ZnS (rock salt): vary pressure until the shortest interatomic distance is 2.453 Å (tolerance 0.004 Å). Calculated with PBEsol using the unnamed plane-wave code. Runs are available only at -2, -1, 0, 0.3, 0.7, 1.5, 3, 5, 7.5 and 10 GPa.

At 0 GPa: 2.509 Å.
Because pressure usually brings the atoms closer together, a value that is too high calls for a step toward 3 GPa. Run at 3 GPa: 2.485 Å.
A line through the last two results gives about 7.00 GPa. Nearest setting is 7.5 GPa, result 2.455 Å.
That meets the tolerance. No further runs needed.